We want the strain along [100] under uniaxial stress at which CaCdS2O8 (Amm2) has a band gap of 3.33 eV, to within 0.01 eV. To find it we run PBEsol in VASP at several settings. Only -1.2, 0, +1.2 and +2.4 % are available as settings for a run.

We start at 0 % and get 3.49 eV. Above target. To learn which way the value moves, we run at +1.2 % as well and obtain 3.41 eV.

The linear estimate from the two latest results is about +2.4 %. At +2.4 %, the nearest available setting, the result is 3.33 eV. That is close enough to 3.33 eV to count, so the search ends after three runs.